At which thickness of a hydrogen-capped film with (11-20) faces does the ionisation energy of SiGe3 (R3m) come to 4.47 eV, within 0.03 eV? This is determined here by calculations with PBEsol, carried out in GPAW. Only the settings 4, 6, 7.9 and 9.9 Å were available for the runs.

Starting from 9.9 Å, the first result is 4.41 eV. The opening run sat at one end of the available settings, and the value it produced was too low. The remaining candidates all lie on one side, so 6 Å comes next. Its result is 4.63 eV. The target lies between the results at 6 Å and 9.9 Å, so the next run is at 7.9 Å, between the two. It gives 4.49 eV. That value is close enough to the target of 4.47 eV, and no further runs are needed.